### Screening crystals of space group R3 that contain oxygen for a specified Debye temperature

Calculations with SevenNet-0 in SevenNet were used to find, among 14 crystals of space group R3 that contain oxygen, one whose Debye temperature is 295 K, within 10 K. One candidate was calculated at a time.

Listed below is the mean nearest-neighbour distance of each candidate, taken from earlier calculations.

| candidate | mean nearest-neighbour distance (Å) |
|---|---|
| La5YO9 | 2.38 |
| Ti2RuBiO6 | 2.03 |
| LuAl3O6 | 1.91 |
| Li7TiO6 | 1.94 |
| GaInBi2O6 | 2.12 |
| Mg2ZrGeO6 | 1.99 |
| GaHgSn2O6 | 2.08 |
| Sc2SnPbO6 | 2.12 |
| ScAlO3 | 1.95 |
| Mg2TiGeO6 | 1.95 |
| LaLuYAlO6 | 2.07 |
| GaBi3O6 | 2.14 |
| YGa3O6 | 1.98 |
| Mg2HfGeO6 | 1.98 |

For crystals of space group R3 that contain oxygen, a larger mean nearest-neighbour distance has been found in earlier results to go mostly with a lower Debye temperature. The choice was guided by this.

First, ScAlO3 was calculated, with a result of 737 K.

The result exceeded the target, and La5YO9, whose mean nearest-neighbour distance was 2.38 Å, was chosen for its larger mean nearest-neighbour distance. It gave 279 K.

To bring the result up, GaBi3O6 was taken next, as its mean nearest-neighbour distance of 2.14 Å is smaller. It gave 195 K.

The result for GaBi3O6 moved away from the target, against the rule of thumb, so the mean nearest-neighbour distance is not all that counts. The search was continued. To bring the result up, LaLuYAlO6 was taken next, as its mean nearest-neighbour distance of 2.07 Å is smaller. It gave 414 K.

Too high a result was obtained, and the next candidate, GaInBi2O6, was picked for its larger mean nearest-neighbour distance of 2.12 Å. Its result is 294 K.

The target of 295 K is met within the tolerance, so this crystal is the one that was sought.